### Matching a wanted mean nearest-neighbour distance within crystals that contain tellurium

The target is a mean nearest-neighbour distance of 3.128 Å, within 0.020 Å, and the candidates are 11 crystals that contain tellurium. Calculations with r2SCAN in GPAW are run for one candidate after another. The mean atomic mass of each candidate is already known and is listed below.

```
candidate,mean atomic mass (u)
ZnCd3Te2S2 (Cmm2),90.2
V3Au2TeS6 (P-62m),72.2
Mn2Cd2Te3Se (P3m1),99.6
CaTe (zinc blende),83.8
GaIn3Te2Se2 (C2),103.4
HgPbTe2 (P3m1),165.7
HgZnTe2 (P-4m2),130.3
K2HgSnTe2S2 (Fmm2),89.6
InTe (NiAs type),121.2
Pd2Bi2TeSe (P2_1),139.6
Pb4TeSe3 (C2/m),149.2
```

Previous results for crystals that contain tellurium point to a common trend, in which candidates with a higher mean atomic mass mostly have a larger mean nearest-neighbour distance. This trend is used to pick the next candidate.

1. Starting with GaIn3Te2Se2, the calculated mean nearest-neighbour distance is 2.709 Å.
2. The last result falls short of the target, so Pb4TeSe3 is calculated next, with a higher mean atomic mass of 149.2 u. It gives 3.119 Å.

The search is complete after two runs, because this crystal matches the target within the tolerance.